Among 12 crystals that contain titanium, I looked for one with a minimum direct gap of 2.34 eV, within 0.05 eV. I calculated the minimum direct gap with LDA in CP2K 2026.2, one candidate at a time. From earlier calculations I already have the formation energy of every candidate. They are listed here:

```
candidate,structure,formation energy (eV/atom)
ZrTiCo2Bi2,P-4m2,-0.39
Cs4TiSe4,P-43m,-1.23
ZrTiGe2O6,P4mm,-2.48
ZrTiPb2O6,I4mm,-2.66
Cs2TiAg2S4,P4_2/mcm,-1.16
Zr2TiO6,P-3m1,-3.58
ZrTiGe2O6,I4mm,-2.48
ZrTiPb2O6,Pmm2,-2.65
TiNiGe,half-Heusler,-0.74
TiSn3S8,R-3m,-0.69
Cs2TiAg2Te4,P4_2/mcm,-0.74
TiO2,P4_2/mnm,-3.39
```

The choice of candidates follows earlier results for crystals that contain titanium: there, those whose formation energy is higher mostly have a minimum direct gap that is smaller.

The search began with Cs4TiSe4, which gave a minimum direct gap of 2.13 eV. Since the result was too low, the next candidate needed a lower formation energy. I chose ZrTiGe2O6 (P4mm), with −2.48 eV/atom, and got 2.31 eV. The value is close enough to 2.34 eV, so this crystal is the one I wanted, found after two runs.